**Lattice parameter a among crystals of space group Fm-3m that contain oxygen**

The task is to find, among 10 crystals of space group Fm-3m that contain oxygen, one with a lattice parameter a of 7.7766 Å, within 0.0300 Å. Candidates are calculated one by one with SevenNet-l3i5 in SevenNet 0.13.0. The mean atomic mass is known for all of them. It is listed below.

```
candidate	mean atomic mass (u)
SrHfPb2O6	77.7
HfSnPb2O6	80.8
ZrSnPb2O6	72.0
Ba2ZrHfO6	64.0
Ti2GeSnO6	38.3
La2TiZnO6	48.7
TiSnPb2O6	67.7
Ca2ZrHfO6	44.6
CaZrTi2O6	32.3
TaFeGe2O6	47.8
```

The choice rests on earlier results for crystals of space group Fm-3m that contain oxygen. In these, the mean atomic mass and the lattice parameter a mostly rise together.

First candidate: Ba2ZrHfO6, giving 8.4585 Å. The last result is too high. So a crystal with a lower mean atomic mass is next: CaZrTi2O6, with 32.3 u. It gives 7.7623 Å. This crystal matches the target 7.7766 Å. The search stops after two runs.